The following question is considered: which of 13 crystals that contain tellurium has a band gap of 1.449 eV, within 0.080 eV? The band gap is obtained with PBEsol in GPAW, one candidate after another. The geometries had been obtained in advance by relaxation with r2SCAN. The candidates are listed below together with their mean atomic mass, which is already known.

```
candidate       structure  mean atomic mass (u)
Mg2TeSe             P-4m2                  63.8
NaBiTe2              R-3m                 121.8
BeCu3Te4            P-43m                  88.8
LuGa3Te4             I422                 111.8
WTeO6                 R-3                  50.9
Sn3TeSe2             Immm                 106.9
SnPbTeSe           P4/mmm                 133.1
Mg4Te3Se            P-43m                  69.9
Cd2Ge2Te2SeS         Pmm2                  92.0
ZnBe3Te4            P-43m                  75.4
Zn2BeTeS2            Imm2                  55.2
ZnTe          zinc blende                  96.5
SnPbTeS            P4/mmm                 121.4
```

In earlier results for crystals that contain tellurium, the band gap mostly falls as the mean atomic mass rises, a higher mean atomic mass going with a smaller band gap. This trend guides the selection.

For the first candidate, Cd2Ge2Te2SeS, the calculation gives 0.000 eV. Since the value falls short of the target, a candidate with a lower mean atomic mass is chosen, namely Zn2BeTeS2 (55.2 u). The calculation yields 1.400 eV. The target of 1.449 eV is met within the tolerance, and the search among the crystals ends here.